Using the unnamed code with PBEsol, runs at several values of the strain along [0001] under uniaxial stress are made until the volume per atom of Ga2SbAs (R3m) is within 0.04 Å³ of 26.30 Å³. Runs are available only at the following settings: 0, +1.5, +3 and +4.5 %.

At 0 %, the starting point, the result is 25.58 Å³.
The value so far is too low. Since stretching a crystal usually gives it more volume, the next setting to try is +3 %, and it gives 26.06 Å³.
A linear estimate based on the last two runs suggests +4.5 %. Since +4.5 % is the nearest setting available, that is where the next run goes. It gives 26.30 Å³.
That is within the tolerance, so the search ends here.

Here is the full list of runs, kept in the order in which they were made.

```
strain (%)  volume per atom (Å³)
0                          25.58
3                          26.06
4.5                        26.30
```